One by one, 12 crystals of four elements can be calculated with PBEsol in Quantum ESPRESSO 7.5. The question is which of them has a formation energy of -0.6721 eV/atom, within 0.1000 eV/atom. From earlier calculations, the volume per atom of each candidate is already known:

| candidate | structure | volume per atom (Å³) |
|---|---|---|
| HfPtSiP | P4/nmm | 15.645 |
| ScAl2InS6 | R3 | 19.089 |
| CaZrHg2S4 | Pc | 23.203 |
| KHf2BiO6 | P4/mmm | 13.562 |
| La2YSc3O9 | P3m1 | 12.934 |
| Ti4FeCuIr2 | R-3m | 13.972 |
| CaZrAu2S4 | Pc | 22.032 |
| ZnCd2HgS4 | P3m1 | 23.496 |
| Y2Sc3AlN6 | Cm | 11.838 |
| LaYBe3As4 | P-6m2 | 22.393 |
| Ga6Sb3AsP2 | P3m1 | 24.607 |
| La3Al2FeO9 | P4/mmm | 10.829 |

A pattern from earlier results for crystals of four elements helps here: those whose volume per atom is larger mostly have a formation energy that is higher.

The search starts with Y2Sc3AlN6, whose formation energy turns out to be -1.7733 eV/atom. Since the result is too low, the search turns to HfPtSiP, whose volume per atom is larger at 15.645 Å³. Its result is -0.6939 eV/atom. That matches the target of -0.6721 eV/atom within the tolerance, so the search ends with this crystal.